At which pressure does the mean nearest-neighbour distance of Sr3ZrTi2O9 (P4/mmm) reach 2.1126 Å, within 0.0010 Å? We answer this with calculations using PET-MAD-S 1.6 in UPET 0.3.1. Runs are available at 0, 2, 4 and 8 GPa and at no other settings.

Our starting point is 0 GPa, which gives 2.1266 Å. The result is too high, and pressure usually brings the atoms closer together. Following that, we choose 2 GPa for the next run and obtain 2.1191 Å. Drawing a straight line through the last two results, we expect the target near 3.7 GPa. We run at 4 GPa, the closest setting we can use, and get 2.1120 Å. This result is close enough to the target, so the search stops after three runs.